The aim is to find the pressure at which LaYMgO4 (I4mm) attains a density of 6.120 g/cm³, to within 0.010 g/cm³. Calculations with PBEsol in VASP 6.6.1 provide the answer. Only the settings 0, 2, 4 and 6 GPa enter the calculations, so the answer must come from among them.

A first run at 0 GPa returns 5.965 g/cm³.

The current result is too low, and pressure raises the density. The next run therefore uses 2 GPa and yields 6.042 g/cm³.

The two most recent runs define a straight line that meets the target at about 4.0 GPa. The run at 4 GPa, the nearest available setting, gives 6.117 g/cm³.

This meets the target of 6.120 g/cm³ within the tolerance, so no further runs are needed.